# Finding the biaxial strain in the (100) plane that gives AlGa5N6 (Cm) the wanted mean nearest-neighbour distance

At what biaxial strain in the (100) plane does the mean nearest-neighbour distance of AlGa5N6 (Cm) come to 1.986 Å (within 0.001 Å)? To find out, we ran RPBE calculations in SIESTA. The available settings are 0, +1.5, +3 and +4.5 %, and no others can be run.

We start at +1.5 % and get 1.972 Å. Given that stretching a crystal usually moves its atoms apart, and with the last value too low, the search moves on to +3 %. That run gives 1.980 Å. A linear estimate based on the last two runs lands at about +4.1 %. The run at the nearest setting, +4.5 %, gives 1.986 Å. This falls inside the tolerance, so the search is finished.